Using SIESTA with PBE, several runs were made to find the biaxial strain in the (001) plane at which LiAlO2 (P4_12_12) has a mean nearest-neighbour distance of 1.834 Å, allowing a difference of 0.001 Å. Calculations can only be carried out at the following settings: -1.6, -0.8, 0, +0.8 and +1.6 %.

At 0 %, the first calculation gives 1.828 Å. The current result is too low. From physics it is known that stretching a crystal usually moves its atoms apart. Following this, the next run used +1.6 % and gave 1.834 Å. This result is close enough to the target of 1.834 Å, and the search stops after two runs.